# A target surface energy among films that contain magnesium

There are 11 films that contain magnesium to choose from. We want one whose surface energy is 1.136 J/m², within 0.040 J/m², and we calculate one candidate at a time with PET-OMAD-S in UPET 0.3.1. Earlier calculations provide a useful starting point. The table lists the mean nearest-neighbour distance of every candidate.

| candidate | crystal structure | film | mean nearest-neighbour distance (Å) |
|---|---|---|---|
| MgS2(11-20) | R-3m | 15.9 Å | 2.238 |
| Mg2Pt(101) | I4/mcm | 6.3 Å | 2.618 |
| MgO(10-10) | P6_3/mmc | 9.1 Å | 1.990 |
| MgHg2SeS2(11-20) | P3m1 | 6.3 Å | 2.473 |
| Mg2ZnSi2(001) | P2/c | 16.7 Å | 2.547 |
| Mg3HgSeS3(11-20) | P3m1 | 4.1 Å | 2.458 |
| MgHgTe2(110) | I-42d | 9.1 Å | 2.754 |
| MgZn2O3(11-20) | P3m1 | 8.0 Å | 1.917 |
| MgCdS2(11-20) | P3m1 | 8.2 Å | 2.419 |
| Mg2C(111) | antifluorite | 12.5 Å | 2.349 |
| Mg4CdS5(100) | I-4m2 | 6.0 Å | 2.401 |

For films that contain magnesium, earlier results suggest a pattern. Where the mean nearest-neighbour distance is larger, the surface energy is mostly lower. We let this guide the search.

1. The search opens with MgHg2SeS2(11-20), whose surface energy turns out to be 0.344 J/m².
2. That is too low, so next we pick a crystal with a smaller mean nearest-neighbour distance: MgZn2O3(11-20), at 1.917 Å. It gives 1.173 J/m².

That value is near enough to the target, and we stop here with this crystal.